At what biaxial strain in the (010) plane does the mean nearest-neighbour distance of Zn2Cd4Te5Se (Pmm2) reach 2.699 Å, to within 0.001 Å? We answer this with Stillinger-Weber calculations in LAMMPS. Calculations are available only at 0, +0.8, +1.6 and +2.4 %, so the answer has to be one of these settings.

A first calculation at +1.6 % yields 2.703 Å. At present the result is too high. We know that stretching a crystal usually moves its atoms apart, and this points towards +0.8 %. That setting gives 2.696 Å. The results for the adjacent settings +0.8 % and +1.6 % straddle 2.699 Å, and neither is close enough. Of the two, +0.8 % is nearer, giving 2.696 Å. Drawing a straight line between the two results, one would expect to reach the target at about +1.14 %.